A search among crystals that contain molybdenum for a given formation energy

Which of 16 crystals that contain molybdenum has a formation energy of -2.166 eV/atom, within 0.080 eV/atom? To find out, we calculate the formation energy for one candidate after another with LDA in GPAW. Below is the mean nearest-neighbour distance of every candidate as obtained in earlier calculations.

| candidate | structure | mean nearest-neighbour distance (Å) |
|---|---|---|
| RuMoSi3Ge | P4mm | 2.510 |
| NbMo | CsCl type | 2.744 |
| CoMo2 | fluorite | 2.435 |
| HfMoC | P3m1 | 2.151 |
| WMoN2 | P6_3/mmc | 2.141 |
| Ti2RuMo | P4/mmm | 2.639 |
| WMoO4 | P-6m2 | 2.008 |
| CrMoN2 | P3m1 | 2.049 |
| W2MoN3 | P-6m2 | 2.140 |
| TiMoN2 | P-6m2 | 2.108 |
| TaWMoP3 | P3m1 | 2.443 |
| Zr3Mo3C2N4 | P3m1 | 2.201 |
| MoSiGe | Cm | 2.585 |
| Al3Mo4 | P6/mmm | 2.529 |
| V3Mo | P4/mmm | 2.574 |
| WMoPb2O8 | I-4 | 1.893 |

To pick candidates, we rely on what earlier results for crystals that contain molybdenum show: those with a larger mean nearest-neighbour distance mostly also have a higher formation energy.

A first calculation for NbMo gives a formation energy of -0.131 eV/atom.

The target lies below this value. The next crystal should have a smaller mean nearest-neighbour distance, and CrMoN2, at 2.049 Å, is chosen. Its result is -0.857 eV/atom.

Because the result is too high, we choose WMoPb2O8 next, whose mean nearest-neighbour distance of 1.893 Å is smaller. Its value is -2.172 eV/atom.

This is the crystal we were looking for, so the search ends here, after three runs.